At which thickness of a film with (001) faces does the ionisation energy of SiO2 (P4_12_12) come to 8.976 eV, within 0.020 eV? HSE06@PBE calculations in GPAW were used to find out. Structural relaxation had been done separately, with PBEsol. Only the settings 5.3, 7, 8.8 and 10.6 Å were available for runs.

A first calculation at 8.8 Å returned 9.453 eV. Too high. A further run at 5.3 Å was made to establish the direction and returned 8.973 eV. The result met the target of 8.976 eV within the tolerance, so no further runs were made.